## Search over biaxial strain in the (010) plane for a chosen density of B6PN5 (Cm)

The density of B6PN5 (Cm) depends on the biaxial strain in the (010) plane, and r2SCAN runs in VASP are used to find where it reaches 3.48 g/cm³, within 0.01 g/cm³. Runs are available only at the following settings: -2, -1, 0, +1 and +2 %.

The first run, at 0 %, gives 3.36 g/cm³. The current value is too low. Since stretching a crystal usually lowers its density, the next run uses -2 %, which gives 3.48 g/cm³. With this result inside the tolerance, the workflow finishes after two runs.